# Search over pressure for a chosen band gap of ZrHfGe2O8 (Pmm2)

At which pressure does the band gap of ZrHfGe2O8 (Pmm2) come to 0.91 eV, within 0.01 eV? This was answered with LDA calculations in SIESTA. The geometries came from an earlier relaxation with PBE+D3(BJ). Runs were possible only at 0, 2, 4 and 8 GPa.

The search started at 0 GPa, which gave 0.89 eV. Run 1, at the end of the range, fell short of the target. The search therefore continued on the one remaining side with 4 GPa, which gave 1.02 eV. With the target between the values at 0 GPa and 4 GPa, the next setting was 2 GPa. It returned 0.95 eV. The search ended without a match. Neighbouring settings 0 GPa and 2 GPa bracketed 0.91 eV, yet both missed the tolerance. 0 GPa came nearest with 0.89 eV, and a straight line between the two results crossed the target near 0.7 GPa.